Which of these 11 crystals that contain strontium has an effective electron mass of 0.657 mₑ, within 0.020 mₑ? I calculate the effective electron mass one candidate at a time, with PW91 in GPAW. Before computing the values, I relaxed the structures with PBEsol. From previous calculations, the candidates have the following band gaps:

<table>
<tr><th>candidate</th><th>structure</th><th>band gap (eV)</th></tr>
<tr><td>SrLaInO4</td><td>I4mm</td><td>2.93</td></tr>
<tr><td>Sr3PbF8</td><td>C2/m</td><td>5.13</td></tr>
<tr><td>Sr2ZrTiO6</td><td>P4/mmm</td><td>1.88</td></tr>
<tr><td>Sr3CaZn2N4</td><td>Amm2</td><td>0.87</td></tr>
<tr><td>Sr3CdF8</td><td>C2/m</td><td>5.09</td></tr>
<tr><td>SrCaTi2O6</td><td>P4mm</td><td>1.89</td></tr>
<tr><td>Sr2ZnN2</td><td>I4/mmm</td><td>0.86</td></tr>
<tr><td>BaSrZr2O6</td><td>Pmm2</td><td>3.30</td></tr>
<tr><td>SrZrO3</td><td>cubic perovskite</td><td>3.39</td></tr>
<tr><td>SrS</td><td>rock salt</td><td>2.43</td></tr>
<tr><td>SrTiO3</td><td>cubic perovskite</td><td>1.91</td></tr>
</table>

For crystals that contain strontium, I know from earlier results that the effective electron mass is mostly larger when the band gap is larger. I pick candidates accordingly.

I begin with Sr2ZnN2 and get an effective electron mass of 0.343 mₑ.

That is below the target. Next is SrZrO3, with a larger band gap of 3.39 eV. Result: 0.501 mₑ.

Below target. The next choice is Sr3CdF8, with a larger band gap of 5.09 eV, giving 0.664 mₑ.

That matches 0.657 mₑ, so the search ends here.